We search 10 crystals that contain scandium for a band gap of 1.39 eV, within 0.10 eV, calculating one candidate at a time with r2SCAN in VASP.

Earlier calculations tell us the mean nearest-neighbour distance of all the candidates. Let us write them down.

```json
[
  {"candidate": "Y2Sc5InN8", "structure": "Pm", "mean nearest-neighbour distance (Å)": 2.28},
  {"candidate": "Sc2TaNbAg4", "structure": "Pmm2", "mean nearest-neighbour distance (Å)": 2.90},
  {"candidate": "MgSc4ZnSe8", "structure": "F-43m", "mean nearest-neighbour distance (Å)": 2.57},
  {"candidate": "Y2ScAlN4", "structure": "Cm", "mean nearest-neighbour distance (Å)": 2.15},
  {"candidate": "KScS2", "structure": "R-3m", "mean nearest-neighbour distance (Å)": 2.75},
  {"candidate": "LuScTaNbO8", "structure": "P2", "mean nearest-neighbour distance (Å)": 1.96},
  {"candidate": "ScZr5GaTe2", "structure": "Amm2", "mean nearest-neighbour distance (Å)": 2.85},
  {"candidate": "Li2ScSbS4", "structure": "C2/m", "mean nearest-neighbour distance (Å)": 2.63},
  {"candidate": "YScAl2N4", "structure": "P4mm", "mean nearest-neighbour distance (Å)": 1.99},
  {"candidate": "K2ScBO4", "structure": "F-43m", "mean nearest-neighbour distance (Å)": 1.98}
]
```

Earlier results for crystals that contain scandium show that those with a larger mean nearest-neighbour distance mostly have a smaller band gap. We use that to pick which candidate to try.

We begin with LuScTaNbO8 and get 4.21 eV.

Too high. We move to a larger mean nearest-neighbour distance and take Li2ScSbS4, whose mean nearest-neighbour distance is 2.63 Å. It gives 1.32 eV.

That is the one we want, so we stop the search after two runs.